The question is which biaxial strain in the (001) plane brings the mean nearest-neighbour distance of Na6WSnO8 (P2) to 2.0873 Å, with a tolerance of 0.0010 Å. It is answered with PBEsol calculations in the unnamed code. No runs can be made at settings other than -1.2, 0, +1.2 and +2.4 %.

The initial run is at -1.2 %. It gives 2.0800 Å. The last result is too low. Given that stretching a crystal usually moves its atoms apart, the search moves to 0 %. This setting yields 2.0869 Å. This meets the target within the tolerance. The search ends after two runs.